## A search over the biaxial strain in the (110) plane for a given minimum optical phonon frequency of Li2S (antifluorite)

Using PBEsol in GPAW, we searched for the biaxial strain in the (110) plane at which the minimum optical phonon frequency of Li2S (antifluorite) equalled 340.0 cm⁻¹ within 1.0 cm⁻¹. Calculations were limited to the settings -1.5, 0, +1.5 and +3 %.

The search started with a run at +3 %, which gave 286.1 cm⁻¹. With the first run at the end of the available range and its result too low, every remaining candidate lay on one side. We took +1.5 % next and obtained 312.0 cm⁻¹. From the last two runs, a linear estimate put the target at about -0.1 %. The nearest setting we could use was 0 %. It gave 338.0 cm⁻¹. The last step went the right way but not far enough, so the next run was made further on, at -1.5 %. It gave 340.6 cm⁻¹. The result was close enough to 340.0 cm⁻¹, within the tolerance, and the search stopped here.

For reference, the runs were tabulated as follows, in the sequence in which they were performed.

```json
[
  {"strain (%)": 3, "min. optical phonon at Γ (cm⁻¹)": 286.1},
  {"strain (%)": 1.5, "min. optical phonon at Γ (cm⁻¹)": 312.0},
  {"strain (%)": 0, "min. optical phonon at Γ (cm⁻¹)": 338.0},
  {"strain (%)": -1.5, "min. optical phonon at Γ (cm⁻¹)": 340.6}
]
```